We search 12 crystals that contain aluminium for a minimum direct gap of 2.95 eV, allowing 0.20 eV. The candidates are calculated one after another with PW91, using FLEUR. All crystal structures had first been relaxed with LDA, and the calculations start from these.

Each candidate's mean atomic mass is already available, as the table shows.

```
candidate,mean atomic mass (u)
ZnAlGaS4 (I-4),41
GaAlAs2 (P-4m2),62
AlP (zinc blende),29
YScAlN3 (Imm2),34
Al3InN4 (Cmmm),31
AlSb (zinc blende),74
NaAlO2 (R-3m),20
Al3AsP2 (P3m1),36
LiAlO2 (R-3m),16
Al2AsP (P-4m2),40
Sc3AlN4 (Cmmm),27
AlN (wurtzite),20
```

For crystals that contain aluminium, earlier results show that mean atomic mass and minimum direct gap mostly move in opposite directions: a higher mean atomic mass usually means a smaller minimum direct gap. The choice follows from this.

First, AlSb is calculated. The result is 1.61 eV. This is too low, so the next candidate should have a lower mean atomic mass: GaAlAs2, with 62 u. It gives 1.17 eV. With GaAlAs2, the value moved away from the target instead of towards it. This shows that the mean atomic mass does not settle the matter alone, and the search continues. To bring the value up, we pick a crystal whose mean atomic mass is lower: ZnAlGaS4, at 41 u. The result is 2.97 eV. The search is therefore complete after three runs, and this crystal is the answer.